Among 12 crystals that contain oxygen, which one has a band gap of 1.245 eV, to within 0.100 eV? Candidates are calculated one after the other with HSE06+D3(BJ) in VASP 6.6.1. All calculations were performed on structures that had been relaxed beforehand with r2SCAN. For all candidates, the mean atomic mass is available in advance. The values are as follows.

```
candidate         structure  mean atomic mass (u)
Li3PO4                 Pnma                    14
SiGe3O8                Cmmm                    31
Cu2O                  Pn-3m                    48
ZnPbO2               P2_1/m                    76
Au2O                  Pn-3m                   137
Zn3CdO4                  Pm                    47
SrGeO3     cubic perovskite                    42
AlBiO3     cubic perovskite                    57
SiGe3O8                Pmm2                    31
Ag2O                  Pn-3m                    77
SrSiO3     cubic perovskite                    33
SiGe3O8                Immm                    31
```

Among crystals that contain oxygen, a higher mean atomic mass has mostly been found together with a smaller band gap in earlier results, and the search is directed accordingly.

The first candidate is SiGe3O8 (Cmmm), whose band gap comes out as 4.373 eV. The target has been exceeded, which calls for a higher mean atomic mass. The next candidate is Ag2O, with 77 u, and the result is 1.176 eV. This crystal is therefore the one sought, and the search ends after two runs.